Sought is the one among 9 crystals of space group P2 whose band gap equals 4.496 eV within 0.200 eV. Each candidate is calculated in turn with PBEsol using GPAW 26.7.0. All calculations use structures relaxed beforehand with r2SCAN. Below, each candidate appears with its known mean atomic mass.

```
candidate    mean atomic mass (u)
SiGeSnO6                    35.05
Ti3WSi5Ge3                  57.15
MgCdW2O8                    52.70
ZrSiGeO6                    31.99
HfSiGeO6                    41.69
AlGa2InP2N2                 46.40
Zr3WSi5Ge3                  67.99
TiSiGeO6                    27.18
HfNbSi2O8                   37.96
```

Guiding the choice is a trend seen in earlier results for crystals of space group P2: a higher mean atomic mass mostly goes with a smaller band gap.

The search begins with MgCdW2O8, which gives 2.927 eV.

This is too low, so a crystal with a lower mean atomic mass comes next: HfSiGeO6, whose mean atomic mass is 41.69 u. It gives 4.451 eV.

The target of 4.496 eV is met within the tolerance by this crystal, and no further candidates are needed.